### Band gap of SiC (zinc blende) versus shear strain between [110] and [001]: search for a target value

The band gap of SiC (zinc blende) should reach 1.334 eV, within 0.006 eV. The shear strain between [110] and [001] needed for this is found by PBEsol+D3(BJ) calculations in PySCF 2.15.1. Before the calculations, each structure was relaxed with r2SCAN. Only the settings 0, +0.75, +1.5 and +2.25 % are accessible to the calculations.

We start at +0.75 % and obtain 1.373 eV. This is too high, and one run does not show which way to go. A second run at 0 % gives 1.411 eV. A straight line through the two latest results meets the target near +1.52 %, so +1.5 % is run next. It gives 1.331 eV. With the target of 1.334 eV met within tolerance, no further run is needed. The search took three runs.